Among 10 crystals with the rock-salt structure, we look for one whose longitudinal speed of sound equals 3.9 km/s, within 0.2 km/s, calculating one candidate after another with PBEsol in Quantum ESPRESSO 7.5.

The table below collects the volume per atom of the candidates from earlier calculations.

\begin{tabular}{lr}
\hline
candidate & volume per atom (Å³) \\
\hline
KCl & 30.382 \\
InP & 20.362 \\
CaS & 22.327 \\
GaP & 16.433 \\
CsCl & 40.877 \\
TlBr & 34.967 \\
CsH & 30.275 \\
LaS & 24.466 \\
NiH & 6.173 \\
MgTe & 25.761 \\
\hline
\end{tabular}

Earlier results for crystals with the rock-salt structure show that those with a larger volume per atom mostly have a lower longitudinal speed of sound. This guides the choice of the next candidate.

The search begins with InP. Its longitudinal speed of sound comes out at 4.8 km/s. Since the value is too high, the next choice is MgTe, with a larger volume per atom of 25.761 Å³. The calculation returns 4.4 km/s. Joining the last two results by a straight line gives a volume per atom of roughly 32.510 Å³. We take KCl (30.382 Å³), the nearest candidate left, and obtain 4.0 km/s. This crystal matches the target of 3.9 km/s, so no further candidate is needed.